KMgNiIO6 (P312): adjusting biaxial strain in the (0001) plane to reach a required volume per atom

Problem: determine the biaxial strain in the (0001) plane that gives KMgNiIO6 (P312) a volume per atom of 15.367 Å³ ± 0.050 Å³. Method: PBEsol, as run in VASP 6.6.1. Runs can be carried out at 0, +1.2, +2.4 and +3.6 %, and at no other setting.

A first calculation at 0 % gives 15.023 Å³. Result so far: too low. Physical basis for the next step: stretching a crystal usually gives it more volume. Next setting: +2.4 %, giving 15.675 Å³. The last two results, joined by a straight line, meet the target at about +1.3 %. At +1.2 %, the available setting closest to this, the result is 15.345 Å³. This is within the tolerance, so the search ends.